In this section I look for the biaxial strain in the (001) plane that brings the mean nearest-neighbour distance of Zr2HfTiO8 (C222) to 2.005 Å, within 0.001 Å, with calculations done in VASP 6.6.1 at the PBEsol level. Only the settings -3, -2, -1 and 0 % were available for the runs.

A first run was made at -1 % and gave 2.002 Å. Physics gives a clear hint here: stretching a crystal usually moves its atoms apart. With the value too low, the next setting to try was 0 %, and it produced 2.005 Å. That is within the tolerance, so this run concluded the search.